**The share of Sb replaced by P that gives Al2SbAs (R3m) a chosen band gap**

At which share of Sb replaced by P does the band gap of Al2SbAs (R3m) come to 1.13 eV, within 0.04 eV? Calculations with PBE in Quantum ESPRESSO answer this. The geometries rest on a prior relaxation with PBEsol, a different method from the one used for the values. Runs are possible at 0, 33.3, 66.7 and 100 % only.

The initial setting is 66.7 %, and the result is 1.23 eV. Too high so far. Since one run cannot show the direction, the search tries 33.3 % next, which gives 1.13 eV. This result is close enough to 1.13 eV, and the search ends after two runs.